Tuning the band gap of Al2GaN3 (P6_3mc) through the shear strain between [1-100] and [0001]

We look for the shear strain between [1-100] and [0001] that brings the band gap of Al2GaN3 (P6_3mc) to 4.77 eV (tolerance 0.01 eV), calculating with GLLB-SC in GPAW. The crystal structures were relaxed beforehand with PBE. Calculations can be done at 0, +1.8, +3.6 and +5.4 % and at no other setting.

A first run at +3.6 % comes out at 4.71 eV. That is too low. One run alone does not tell which way to go, so the next is at +1.8 %. It gives 4.77 eV. Close enough to the target of 4.77 eV. The search ends after two runs.